Adjusting the biaxial strain in the (001) plane until Ba2CaMoO6 (Fm-3m) has the required minimum direct gap

I looked for the biaxial strain in the (001) plane at which the minimum direct gap of Ba2CaMoO6 (Fm-3m) hits 2.008 eV (tolerance 0.004 eV), using PBE in SIESTA. Runs are only available at -3, -1.5, 0, +1.5 and +3 %.

I started at 0 % and got 2.049 eV. Too high, but one run can't show which way to move. A second run at +1.5 %: 2.024 eV. Drawing a straight line through the last two results gives about +2.5 %. At +3 %, the closest setting, the result is 2.008 eV. That meets the target of 2.008 eV within the tolerance, so no further runs are needed.